This entry looks for the share of N replaced by C at which ScAlGa2N4 (P-42m) has a lattice parameter a of 4.634 Å, within 0.002 Å. The runs use PET-OMat-S+D3(BJ) in UPET. No setting other than 0, 6.25, 12.5 and 25 % is open for a run.

The first calculation is done at 0 %. It gives 4.588 Å. The first run sat at the edge of the available settings. It came out too low. Settings on only one side are left to try. The run with 6.25 % gives 4.601 Å.

By a straight line through the last two results, the target lies at about 22.1 %. 25 % is the nearest setting that can be used. It gives 4.633 Å. This lies close enough to the target of 4.634 Å. The search stops after three runs.